Exercise: search 9 sheets that contain tellurium for a work function of 3.71 eV. The tolerance is 0.02 eV. We calculate one candidate at a time with PBE+D3(BJ) in Quantum ESPRESSO.

Before starting, we collect the mean nearest-neighbour distance of each candidate. These results come from earlier calculations and appear in the table below.

```
candidate	form	mean nearest-neighbour distance (Å)
Ge2P2Te	parallel, P over P	2.379
SnTe2	parallel, Te over a deeper Te	2.982
CuTe	2 layers	2.593
B2TeS2	parallel, S over a deeper S	2.046
In3Te4	single layer	2.935
As2TeC2	single layer	2.088
InSbTe3	single layer	2.974
In2Te3	2 layers	2.935
SiTe2	2 layers	2.710
```

We can use a trend found in earlier results for sheets that contain tellurium. In these crystals, the work function is mostly larger where the mean nearest-neighbour distance is larger. That guides our choice. The search begins with In2Te3, which gives 5.18 eV. The result exceeds the target. The next candidate should have a smaller mean nearest-neighbour distance. We take As2TeC2, whose mean nearest-neighbour distance is 2.088 Å, and obtain 4.66 eV. Too high. Next comes B2TeS2, with a smaller mean nearest-neighbour distance of 2.046 Å. It yields 3.71 eV. That is close enough to 3.71 eV. This crystal is our answer.